The goal is a density of 7.64 g/cm³, with a tolerance of 0.20 g/cm³. We go through 14 crystals of two elements one at a time and calculate the density with r2SCAN+D4 in VASP 6.6.1.

The mean atomic mass of each candidate is already known and appears in the table below.

| candidate | structure | mean atomic mass (u) |
|---|---|---|
| RbBr | rock salt | 83 |
| Mg2Si | antifluorite | 26 |
| Bi2S3 | R-3m | 103 |
| Sb2S3 | R-3m | 68 |
| CaTl | CsCl type | 122 |
| CdO | P4_2/mnm | 64 |
| GaSb | R-3m | 96 |
| SeS3 | Im-3m | 44 |
| KI | rock salt | 83 |
| Si3N4 | I-43d | 20 |
| ZnTe | R-3m | 96 |
| HgBr | I4/mmm | 140 |
| In2Te3 | R-3m | 122 |
| AlP | wurtzite | 29 |

The choice follows a trend in earlier results for crystals of two elements: where the mean atomic mass is higher, the density is mostly higher as well.

First, we calculate CdO and obtain 6.26 g/cm³. This is too low, so the next candidate has a higher mean atomic mass: GaSb, at 96 u. It gives 5.54 g/cm³. The result for GaSb moves away from the target, against the rule of thumb, so the mean atomic mass does not decide the outcome alone. The search continues. To bring the result up toward the target, we choose a higher mean atomic mass: HgBr with 140 u, giving 7.58 g/cm³. The search therefore ends with this crystal as the one sought.